My aim was to find the strain along [110] under uniaxial stress for which the volume per atom of AlPd (CsCl type) comes to 14.062 Å³ with an accuracy of 0.006 Å³. I did this with PBEsol in VASP. The settings available to me were -1.6, -0.8, 0, +0.8 and +1.6 %, and no others.

My first run, at 0 %, gave 14.085 Å³.
Because stretching a crystal usually gives it more volume, and my value was too high, I tried -0.8 % next and obtained 14.059 Å³.
That is close enough to the target of 14.062 Å³, and the search ended after two runs.
Between the runs, the value should pass exactly 14.062 Å³ at about -0.708 %, according to an interpolation.